### Searching crystals of four elements for a target maximum zone-centre phonon frequency without LO shift

Search over 11 crystals of four elements. Target maximum zone-centre phonon frequency without LO shift: 917.59 cm⁻¹ within 20.00 cm⁻¹. Each candidate is a separate PBEsol+U calculation in VASP.

Each candidate's mean atomic mass is known in advance:

\begin{tabular}{lrr}
\hline
candidate & structure & mean atomic mass (u) \\
\hline
LiCrAsI & P3m1 & 65.2 \\
Ba2TiPbO6 & Fm-3m & 62.6 \\
LiCrAsCl & P3m1 & 42.3 \\
MgZnTeSe & Pmm2 & 74.1 \\
HfSi2GeO8 & Immm & 36.3 \\
ZnAlSeN & R3m & 46.3 \\
SrZnCdAs2 & P3m1 & 83.1 \\
MgMnTeSe & Pmm2 & 71.5 \\
LiCrAsBr & P3m1 & 53.4 \\
ZnAlPSe & R3m & 50.6 \\
ZnAlSbSe & R3m & 73.3 \\
\hline
\end{tabular}

Among crystals of four elements, a higher mean atomic mass mostly goes with a lower maximum zone-centre phonon frequency without LO shift. This is known from earlier results. The search uses it to pick candidates.

First: ZnAlSbSe. Result: 345.90 cm⁻¹. That is too low. Next comes a crystal with a lower mean atomic mass: HfSi2GeO8, at 36.3 u. It gives 913.56 cm⁻¹. The target was 917.59 cm⁻¹. This crystal meets it. No further candidates are needed.